Which biaxial strain in the (001) plane gives TaW6 (C2/m) a mean nearest-neighbour distance of 2.66 Å, within 0.01 Å? Runs with PBEsol in VASP settle the question. Calculations are available only at the following settings: -3.6, -2.4, -1.2 and 0 %.

The first run, at 0 %, gives 2.73 Å. It is known that stretching a crystal usually moves its atoms apart. As the value is too high, the search moves to -1.2 % and obtains 2.71 Å. By a linear estimate, the target lies at about -4.2 %. The next run uses the nearest available setting, -3.6 %, and gives 2.67 Å. With this value inside the tolerance, the search is complete after three runs.